# Screening crystals with the zinc-blende structure for a target volume per atom

We sought, among 9 crystals with the zinc-blende structure, a crystal with a volume per atom of 38.45 Å³ to within 0.40 Å³. Candidates were calculated one after another with BEEF-vdW using VASP 6.6.1. The mean atomic mass of each candidate is already known and is listed below.

```
candidate  mean atomic mass (u)
GaF                       44.36
BeTe                      68.31
HgSe                     139.78
HgS                      116.33
BAs                       42.87
HgTe                     164.09
GaP                       50.35
GaSb                      95.74
GaAs                      72.32
```

For crystals with the zinc-blende structure, earlier results indicate that the volume per atom is mostly larger where the mean atomic mass is higher. The search made use of this relation.

1. For HgSe, the first candidate, the calculation yields 31.92 Å³.
2. The value lies below the target. The next candidate, HgTe, has a higher mean atomic mass of 164.09 u and gives 38.35 Å³.

The result lies within the tolerance, and this crystal is therefore the one sought.